Which biaxial strain in the (100) plane gives WP2 (C2/m) a density of 9.156 g/cm³, within 0.030 g/cm³? To find out, we ran PBEsol calculations in VASP 6.6.1 at several settings. We were able to run the calculations at -2, -1, 0, +1 and +2 %, and at no other settings.

At 0 %, the starting point, the result is 9.420 g/cm³.

Because stretching a crystal usually lowers its density, a result that is too high tells us which side of the range to try next. We therefore choose +2 % and obtain 9.162 g/cm³.

This lies within the tolerance, which completes the search.